# Matching a required Debye temperature within a set of crystals that contain cadmium

Which of 12 crystals that contain cadmium has a Debye temperature of 176.43 K, within 7.00 K? Candidates were calculated one at a time using PET-OMAD-S in UPET. The mean atomic mass was known for each candidate in advance:

| candidate | mean atomic mass (u) |
|---|---|
| CdSO4 (Cmcm) | 35 |
| Zn2CdS3 (P3m1) | 57 |
| Cd2SnPb2S5 (R3m) | 92 |
| Cd3HgTe4 (P-4m2) | 131 |
| ZnCdO2 (R3m) | 52 |
| BeCd2Se3 (P3m1) | 78 |
| ZnCd4SeS4 (Cm) | 72 |
| ZnCd4Te3Se2 (Imm2) | 106 |
| ZnCd3Se4 (P-43m) | 90 |
| Zn2Cd2TeSe3 (R3m) | 90 |
| ZnCdC2O6 (R-3) | 30 |
| Mg2Cd2Se3S (Cm) | 68 |

For crystals that contain cadmium, earlier results indicated that the Debye temperature was mostly lower where the mean atomic mass was higher. The search made use of this.

The first candidate was Zn2CdS3, with a Debye temperature of 295.11 K.

With the result too high, the search moved to a higher mean atomic mass: ZnCd3Se4 (90 u), which gave 201.76 K.

The value was above the target. Cd2SnPb2S5 followed, with a higher mean atomic mass of 92 u, and yielded 229.27 K.

The rule of thumb failed for Cd2SnPb2S5, whose result moved further from the target. The mean atomic mass was clearly not the only influence, and the search proceeded. To bring the value down, a higher mean atomic mass was needed. ZnCd4Te3Se2, at 106 u, was calculated and returned 176.88 K.

This crystal matched the requirement, and the search ended after four runs.